Using r2SCAN in VASP, we calculate the band gap of 11 crystals of space group R3 that contain oxygen one at a time until one comes to 4.0 eV, within 0.2 eV. Before these calculations, the structures were relaxed using PBE, which is not the method used for the values here.

As a guide, the following table lists the mean atomic mass of each candidate, which is known beforehand.

| candidate | mean atomic mass (u) |
|---|---|
| Mg2SiSnO6 | 29.1 |
| MgCdPb2O6 | 64.7 |
| MgCdW2O6 | 60.0 |
| NaTeH6O6F | 18.1 |
| ScIn3O6 | 48.5 |
| FeNi2AsO6 | 34.4 |
| ScTiBi2O6 | 60.7 |
| Cr2BiAsO6 | 48.4 |
| BaHfMn2O6 | 52.2 |
| LiTaNbAgO6 | 48.5 |
| MgCdGe2O6 | 37.8 |

In earlier results for crystals of space group R3 that contain oxygen, candidates with a higher mean atomic mass have mostly had a smaller band gap, which points the search in a useful direction. The first candidate is BaHfMn2O6, with a band gap of 0.9 eV. Too low. The next candidate, NaTeH6O6F, has a lower mean atomic mass (18.1 u) and gives 4.2 eV. The search is therefore over: this crystal meets the requirement.